**Search over strain along [001] under uniaxial stress for a chosen mean nearest-neighbour distance of Si (diamond)**

A mean nearest-neighbour distance of 2.3488 Å, within 0.0007 Å, is targeted for Si (diamond) by varying the strain along [001] under uniaxial stress. All runs were made in VASP with r2SCAN. It should be kept in mind that calculations are possible at -2, -1, 0, +1 and +2 % and at no other settings.

The first run, at 0 %, gives 2.3555 Å. The value so far is too high. Since stretching a crystal usually moves its atoms apart, the next run uses -1 %, which gives 2.3520 Å. From a straight line through the two most recent results, the target should be met near -1.9 %. The run was made at -2 %, the nearest possible setting, giving 2.3487 Å. That lies within the tolerance, and no further runs were needed.